The density of PbS (rock salt) is calculated at several values of share of Pb replaced by Mg with PET-OMAD-S in UPET 0.3.1, until it reaches 4.19 g/cm³ to within 0.30 g/cm³. The settings open to calculation are limited to 0, 25, 50, 75 and 100 %.

The first run, at 50 %, gives 5.53 g/cm³.

The value is above the target. One run alone does not indicate the direction, so a second is made at 25 %, giving 6.67 g/cm³.

A linear estimate from the last two runs puts the target at roughly 79 %. The closest setting available is 75 %, and it gives 4.25 g/cm³.

This meets the target within the tolerance, so the search is complete after three runs.